# Looking through crystals that contain bismuth for a given Fermi velocity

Using revPBE in SIESTA 5.4.2, we calculate the Fermi velocity of 8 crystals that contain bismuth one at a time until one comes to 7.228 ×10⁵ m/s, within 0.200 ×10⁵ m/s. The table below gives the volume per atom for each candidate, as obtained in earlier calculations.

```
candidate,volume per atom (Å³)
AuBiTeSe (R3m),27.636
Ni2AuBi (Heusler),16.154
MgGeBiP (R3m),27.633
LaBi (NiAs type),39.196
Zn2PbBi (Pm),25.095
LaBi (CsCl type),34.654
LiBi (P4/mmm),24.910
GaTlBi2 (P4/mmm),31.152
```

Earlier results for crystals that contain bismuth show that those with a larger volume per atom mostly have a lower Fermi velocity, and we use this to guide the choice. The first candidate is AuBiTeSe, and its Fermi velocity comes out as 6.372 ×10⁵ m/s. Since this falls short, the next candidate should have a smaller volume per atom. We take Zn2PbBi, with 25.095 Å³, and get 9.377 ×10⁵ m/s. The straight line through the last two results meets the target at a volume per atom of about 26.912 Å³, so MgGeBiP, with 27.633 Å³, comes next. It gives 7.145 ×10⁵ m/s. With 7.145 ×10⁵ m/s, MgGeBiP meets the target of 7.228 ×10⁵ m/s, and the search ends after three runs.